## Mean nearest-neighbour distance of GeSb4Te7 (P-3m1) as a function of biaxial strain in the (0001) plane

This entry determines the biaxial strain in the (0001) plane at which the mean nearest-neighbour distance of GeSb4Te7 (P-3m1) reaches 3.0677 Å, within 0.0020 Å, using rVV10 calculations in the unnamed code. The data cover the settings -2.4, -1.6, -0.8 and 0 % and no others.

The first run, at 0 %, gives 3.0727 Å.

So far the result is too high, and stretching a crystal usually moves its atoms apart. The search therefore moves to -0.8 %, which gives 3.0639 Å. The target of 3.0677 Å lies between the results for the neighbouring settings -0.8 % and 0 %, but neither result is within the tolerance. The closest is -0.8 %, with 3.0639 Å. A straight line between the two results reaches the target at about -0.45 %.